## Matching a wanted volume per atom among crystals of space group P3m1

This search runs through 15 crystals of space group P3m1, one PET-OMat-S calculation in UPET at a time, until a volume per atom of 15.3 Å³, within 1.0 Å³, turns up.

We already know the mean atomic mass for all candidates. Here are the values.

| candidate | mean atomic mass (u) |
|---|---|
| AlIn5Sb3As3 | 99.3 |
| NiPd2RuSi2 | 71.5 |
| Co4Cu3 | 60.9 |
| In3Bi2P | 132.2 |
| Mg4SiGeO8 | 23.3 |
| Ti3NbAl2C2 | 39.3 |
| MnHgSeS | 91.6 |
| ZnCd7Se8 | 92.8 |
| TiGeSnC | 62.8 |
| SiSn | 73.4 |
| NbSi7C8 | 24.1 |
| Sc2InBN4 | 33.9 |
| Mn4Hg2SeS5 | 71.7 |
| MgGeN2 | 31.2 |
| Cd4Hg4Te7Se | 139.0 |

For crystals of space group P3m1, earlier results link the two properties: where the mean atomic mass is higher, the volume per atom is mostly larger too. That pattern steers the search.

The first candidate is Cd4Hg4Te7Se, and its volume per atom comes out at 35.8 Å³. Too high. We turn to Co4Cu3, whose mean atomic mass is lower at 60.9 u, and obtain 11.3 Å³. A straight line through the last two results puts the target at a mean atomic mass of about 73.7 u. Of the remaining candidates, SiSn comes nearest with 73.4 u, and it gives 27.8 Å³. A linear estimate places the target at a mean atomic mass of about 63.9 u. The candidate nearest to that is TiGeSnC, at 62.8 u, and it gives 19.0 Å³. The search rule and the data collected over four runs agree on where to look: a mean atomic mass between 60.9 u and 62.8 u. The list of untried candidates, however, holds nothing in that interval, and the search ends there. Of all the crystals tested, TiGeSnC comes closest, with 19.0 Å³.